This search finds the pressure that brings the lattice parameter c of GeSn5C4 (R3m) to 47.141 Å, with a tolerance of 0.080 Å. All runs were done with MACE-MPA-0 in MACE. Keep in mind that the calculations are available at 0, 5, 10, 15 and 20 GPa and at no other settings.

We start at 0 GPa. This gives 48.816 Å. At this point the result is too high. It is known that pressure usually shortens the lattice parameters. Following that, the next run uses 5 GPa, and the value there is 47.888 Å. Drawing a straight line through the last two results, the target falls at about 9.0 GPa. The nearest setting we can use is 10 GPa. It gives 47.358 Å. We moved toward the target but did not reach it, so we continue to 15 GPa. The result is 46.975 Å. The target of 47.141 Å is bracketed by 10 GPa and 15 GPa, two neighbouring settings, and no available setting hits it within the tolerance. We report 15 GPa as the closest, at 46.975 Å. Drawing a straight line between the two results gives a crossing at about 12.8 GPa.